Target: a maximum zone-centre phonon frequency without LO shift of 133.8 cm⁻¹, tolerance 20.0 cm⁻¹, among 11 crystals that contain antimony. The calculations use MACE-MPA-0 in MACE and treat one candidate at a time.

For every candidate, the mean atomic mass is known in advance:

```
candidate   structure  mean atomic mass (u)
HgGeSb2           R3m                 129.2
BaAu4Sb2         R-3m                 167.0
PdPtBiSb         P3m1                 158.1
Ti2AgSbO6          R3                  42.1
YSb         rock salt                 105.3
Ca3SbN          Pm-3m                  51.2
Rb3Sb        P6_3/mmc                  94.5
Ga2Ni3Sb2        C2/m                  79.9
GaIn4Sb4As         Cm                 109.1
Ga3InSb4           Cm                 101.4
AlGa5Sb3N3         Pm                  65.2
```

For crystals that contain antimony, earlier results link a higher mean atomic mass to a lower maximum zone-centre phonon frequency without LO shift in most cases. The search uses this to pick candidates.

The first calculation treats HgGeSb2 and yields 188.9 cm⁻¹.

The value is too high. Next comes PdPtBiSb, with a higher mean atomic mass of 158.1 u, and it gives 163.6 cm⁻¹.

That is too high, so the next candidate has a higher mean atomic mass: BaAu4Sb2, at 167.0 u. It gives 120.5 cm⁻¹.

This crystal meets the target of 133.8 cm⁻¹. The search ends after three runs.